### Tuning the maximum zone-centre phonon frequency without LO shift of C (diamond) by biaxial strain in the (111) plane

We search for the biaxial strain in the (111) plane that brings the maximum zone-centre phonon frequency without LO shift of C (diamond) to 1348.3 cm⁻¹ within 2.0 cm⁻¹, using r2SCAN+D3(BJ) in VASP 6.6.1. Runs are available at -1, -0.5, 0, +0.5 and +1 % and at no other setting.

At 0 %, the first calculation yields 1331.3 cm⁻¹. This is too low, and one run does not show which way to go, so we try +1 % next. It gives 1327.0 cm⁻¹. The last step goes the wrong way, so we try -0.5 %, on the other side. It gives 1349.0 cm⁻¹. With this the search reaches 1348.3 cm⁻¹ within the tolerance and stops. Interpolation between the calculated points gives about -0.480 % for exactly 1348.3 cm⁻¹.